## Finding a crystal with a set band gap among crystals that contain lutetium

Target: a band gap of 4.9 eV, within 0.2 eV. Candidates: 11 crystals that contain lutetium. Each is calculated in turn with SCAN in VASP. The calculations used structures relaxed earlier with PBEsol.

For each candidate, the mean atomic mass is already known. It is given below.

```
candidate           mean atomic mass (u)
Lu2BiP (R-3m)                     147.47
LuTaO4 (Pc)                        69.99
LuPt4P2 (P4_2/mnm)                145.32
Lu6ZnInC2 (P4/mmm)                125.40
Lu2Si2O7 (C2/m)                    47.10
Lu2AsPO8 (I-4m2)                   48.65
Lu2ScAlO6 (R3)                     51.79
Lu2ScInN4 (I-4m2)                  70.72
LuTlSe2 (R-3m)                    134.32
Lu2MgO4 (I4/mmm)                   62.61
LuGa2InO6 (R3)                     52.52
```

The choice of candidates relies on earlier results for crystals that contain lutetium. There, the band gap mostly falls as the mean atomic mass rises. Those with a higher mean atomic mass mostly have a smaller band gap.

LuPt4P2 is calculated first. It gives 0.0 eV. The value lies below the target. So the next candidate should have a lower mean atomic mass. Lu2AsPO8 is chosen, at 48.65 u. Its result is 4.8 eV. This crystal is the one sought. The search ends after two runs.